This entry determines, by calculations with PET-OMat-S+D3(BJ) in UPET 0.3.1, the pressure that brings the lattice parameter a of CdS (P6_3mc) to 4.137 Å within 0.002 Å. The settings open to calculation are restricted to 0, 0.5, 1 and 1.5 GPa.

At 0 GPa, the starting point, the result is 4.150 Å. The last value was too high, and pressure usually shortens the lattice parameters. Accordingly, 1 GPa is tried next and yields 4.127 Å. Drawing a straight line through the two latest results gives roughly 0.57 GPa. The run is made at 0.5 GPa, the nearest available, and returns 4.138 Å. That result lies within the tolerance, and the search is complete.